### TiAl (P4/mmm): finding the pressure that gives a chosen lattice parameter c

Goal: find the pressure at which TiAl (P4/mmm) has a lattice parameter c of 4.0311 Å (±0.0030 Å). All runs used PET-OMAD-S in UPET. Runs are only available at 0, 2, 4, 6 and 8 GPa.

I started at 2 GPa and got 4.0140 Å. Since pressure usually shortens the lattice parameters and the value so far is too low, 0 GPa is the next setting to try. It gives 4.0323 Å. That meets the target of 4.0311 Å within the tolerance, so no further runs are needed. Between the runs, exactly 4.0311 Å corresponds to about 0.13 GPa by interpolation.